### Volume per atom of AlGaAsN (P3m1) as a function of biaxial strain in the (0001) plane

The task is to determine the biaxial strain in the (0001) plane that brings the volume per atom of AlGaAsN (P3m1) to 16.43 Å³, allowing a deviation of 0.04 Å³. Each run is a PBEsol calculation in the unnamed code. Consider only -1, 0, +1 and +2 %, since runs at any other setting are not possible here.

The first run, at +1 %, gives 16.68 Å³.
The current result is too high. It is known that stretching a crystal usually gives it more volume. The search therefore moves to 0 %, which gives 16.44 Å³.
Since this agrees with the target 16.43 Å³ within the tolerance, the search stops here.